For WMo3O12 (Pm), runs with rVV10 in the unnamed code search for the biaxial strain in the (001) plane that brings the density to 5.308 g/cm³, within 0.006 g/cm³. Sampling is restricted to -2.4, -1.2, 0, +1.2 and +2.4 %, with nothing in between.

First run: 0 %, giving 5.343 g/cm³. It is known that stretching a crystal usually lowers its density. With the current value too high, that points to +1.2 %, and the run there gives 5.310 g/cm³. This falls within the tolerance, so the search for 5.308 g/cm³ ends with two runs.